Here is how I searched 11 crystals that contain vanadium for a maximum zone-centre phonon frequency without LO shift of 385 cm⁻¹, within 20 cm⁻¹. The runs used PET-OMAD-S in UPET 0.3.1, one candidate at a time.

For guidance I used the mean atomic mass, which is known for all of them:

```
candidate	structure	mean atomic mass (u)
Sr2VInO6	P4/mmm	43.7
VSi	rock salt	39.5
TiNb4VN6	Pmm2	46.2
HfTiVN3	P3m1	53.2
NbVMo2	P2/m	83.9
Ta2NbVSi4	Pmmm	77.3
VW2Si4Ge2	C2/m	75.1
Ti3VSi8	Pmm2	34.9
Zr2VCN2	I4mm	45.6
TaNb2V2N5	R3m	53.9
V3Sn	Pm-3n	67.9
```

For crystals that contain vanadium, earlier results show a clear trend. A higher mean atomic mass usually means a lower maximum zone-centre phonon frequency without LO shift. So I picked candidates with that in mind. The first candidate was Ti3VSi8. Its maximum zone-centre phonon frequency without LO shift came out at 470 cm⁻¹. That is too high, so I picked a crystal with a higher mean atomic mass: Sr2VInO6, at 43.7 u. It gave 819 cm⁻¹. That didn't follow the rule. The result for Sr2VInO6 moved away from the target, so more than mean atomic mass matters here. I kept going. To lower the result, a candidate with a higher mean atomic mass is needed. Ta2NbVSi4, at 77.3 u, gives 400 cm⁻¹. This one fits, so I stopped here.